Matching a target ionisation energy within films that contain magnesium

Among 13 films that contain magnesium, I want one whose ionisation energy is 5.686 eV, within 0.070 eV. I run r2SCAN in GPAW 26.7.0, one candidate after another. From previous calculations, the candidates have the following band gaps:

\begin{tabular}{lrrr}
\hline
candidate & crystal structure & film & band gap (eV) \\
\hline
MgCdS2(11-20) & R-3m & 3.8 Å & 1.95 \\
MgO(10-10) & wurtzite & 5.7 Å & 3.59 \\
MgBeHgS3(11-20) & P3m1 & 3.9 Å & 2.89 \\
NaMgSb(101) & P4/nmm & 11.8 Å & 0.93 \\
MgZnO2(10-10) & R-3m & 4.3 Å & 1.18 \\
MgPbTeSe(11-20) & R3m & 8.5 Å & 1.90 \\
MgGeO3(001) & Pnma & 5.0 Å & 2.86 \\
MgSe(001) & rock salt & 13.6 Å & 2.51 \\
Mg5Te3Se2(100) & C2/m & 13.7 Å & 1.80 \\
MgCdSe2(11-20) & R-3m & 3.9 Å & 1.68 \\
LiMgAs(110) & half-Heusler & 6.6 Å & 1.62 \\
MgC2(001) & I4/mmm & 16.9 Å & 2.35 \\
MgZn2O3(010) & Imm2 & 19.4 Å & 2.04 \\
\hline
\end{tabular}

I rely on a trend seen in earlier results for films that contain magnesium: a larger band gap usually means a higher ionisation energy.

First candidate: MgPbTeSe(11-20). Result: 5.258 eV.

Too low a result was obtained, and the next candidate, MgC2(001), was picked for its larger band gap of 2.35 eV. Its result is 6.966 eV.

A straight line through the last two results puts the target at a band gap of about 2.01 eV. Of those left, MgZn2O3(010) comes nearest, at 2.04 eV. It gives 6.290 eV.

The result is above the target, so the next pick has a smaller band gap. That is MgCdS2(11-20), with 1.95 eV, and it gives 5.827 eV.

The search did not find the crystal. I expect its band gap to be between 1.90 eV and 1.95 eV, given the results so far and the rule that guided the search. No untried candidate lies in that window. The nearest was MgCdS2(11-20), at 5.827 eV.